Here the task is to find which biaxial strain in the (0001) plane gives Y2ScAlO6 (P-6m2) a maximum zone-centre phonon frequency without LO shift of 805 cm⁻¹, within 1 cm⁻¹, and MACE-MPA-0 calculations in MACE do the work. Keep in mind, though, that runs are possible at -0.5, 0, +0.5 and +1 % and nowhere in between.

The first run is at 0 %, and it comes out at 812 cm⁻¹. Too high, but one run alone doesn't show the direction, so we try -0.5 % next and get 805 cm⁻¹. That does it: at -0.5 % we get 805 cm⁻¹, which meets the target of 805 cm⁻¹, after two runs.